# Finding the share of Ta replaced by V that gives Ta2O5 (C2/c) the lattice parameter c I want

The aim is to locate the share of Ta replaced by V for which the lattice parameter c of Ta2O5 (C2/c) comes to 5.397 Å within 0.010 Å, using CHGNet 0.3.0 in the chgnet package. Only 0, 25, 50, 75 and 100 % are available as settings for the runs.

The first run, at 50 %, gives 5.476 Å.

The result lies above the target, and a second run at 75 % is needed to see which way the value moves. It comes out at 5.429 Å.

A straight line through the last two runs reaches the target at about 92 %. The nearest available setting is 100 %, which gives 5.393 Å.

This is close enough to the target of 5.397 Å, and the search ends after three runs.